The aim of this numerical experiment is to find, among 13 crystals that contain ruthenium, one whose mean nearest-neighbour distance is 2.44 Å within 0.02 Å. The mean nearest-neighbour distance is calculated with MS2 in VASP, one candidate at a time. The table below gives the known mean atomic mass of all candidates.

```
candidate           mean atomic mass (u)
Ti2AlRu3 (P4/mmm)                     71
AgRu (R-3m)                          104
LiRuPb2 (Heusler)                    131
Ni2RuGe (Heusler)                     73
Ta2RuRe (Heusler)                    162
Ta2AlRu3 (P4/mmm)                    115
NbRu2Mo (P4/mmm)                      98
AlRu3W2 (P4/mmm)                     116
Sr2HfRuO6 (P4/mmm)                    55
Ni2Ru (Amm2)                          73
LiY2Ru (Heusler)                      71
TaRu3 (Cu3Au type)                   121
CoRuSiGe (P4mm)                       65
```

For crystals that contain ruthenium, earlier results indicate that a higher mean atomic mass mostly comes with a larger mean nearest-neighbour distance, so the next candidate is picked accordingly.

The calculation for Sr2HfRuO6, the first candidate, yields 2.16 Å.

Since the result lies below the target, we turn to a crystal with a higher mean atomic mass, namely NbRu2Mo at 98 u. It gives 2.70 Å.

Because the last result is too high, we move to CoRuSiGe, whose mean atomic mass of 65 u is lower. The calculation yields 2.48 Å.

In total, three runs were carried out, and the search ends without locating the wanted crystal. From the trend in the results and the guiding rule, its mean atomic mass ought to lie between 55 u and 65 u, but the remaining candidates all fall outside this window. The nearest value found belongs to CoRuSiGe and amounts to 2.48 Å.